The task here is to find the pressure at which LiAgSn2 (P-3m1) has a volume per atom of 22.36 Å³, allowing 0.20 Å³ either way. The calculations use CHGNet 0.3.0 in the chgnet package. The settings at which I am able to carry out runs are 0, 0.5, 1 and 2 GPa.

I begin at 1 GPa, which gives 23.04 Å³.

My result is too high at this point. Since pressure lowers the volume per atom, the next setting should be 2 GPa. It gives 21.95 Å³.

I have to stop here without a setting that works. The target, 22.36 Å³, falls between the results for 1 GPa and 2 GPa, and these are adjacent settings. The nearer result belongs to 2 GPa (21.95 Å³). Linear interpolation gives about 1.62 GPa for the target.